# Selection among crystals that contain vanadium by formation energy

Which of 11 crystals that contain vanadium has a formation energy of −1.56 eV/atom, within 0.09 eV/atom, is determined by calculating the formation energy of one candidate at a time with PBEsol in the unnamed plane-wave code. Values of mean nearest-neighbour distance for the candidates, as obtained in earlier calculations, are collected below.

| candidate | mean nearest-neighbour distance (Å) |
|---|---|
| Nb2V2Si4As3P (I4mm) | 2.5284 |
| TaVIr (Pnma) | 2.4984 |
| V3CdN (Pm-3m) | 2.1458 |
| Nb2VMoO8 (Cmm2) | 1.9666 |
| Ta3VN2 (P3m1) | 2.1053 |
| VW2Si3Ge3 (Cm) | 2.5873 |
| V7Cu (I4/mmm) | 2.5165 |
| ZrTiVN3 (I4mm) | 2.0527 |
| VAsF (Cmmm) | 2.1532 |
| VCl2 (fluorite) | 2.6417 |
| Zr2NbVO8 (I-4) | 1.9401 |

Earlier results show that for crystals that contain vanadium the formation energy is mostly higher when the mean nearest-neighbour distance is larger. The choice of candidates follows this trend.

The first candidate is VAsF, with a calculated formation energy of −1.13 eV/atom. As the result lies above the target, ZrTiVN3 is chosen next for its smaller mean nearest-neighbour distance of 2.0527 Å. It yields −1.59 eV/atom. With this result the target of −1.56 eV/atom is met within the tolerance, and the search among the crystals ends here.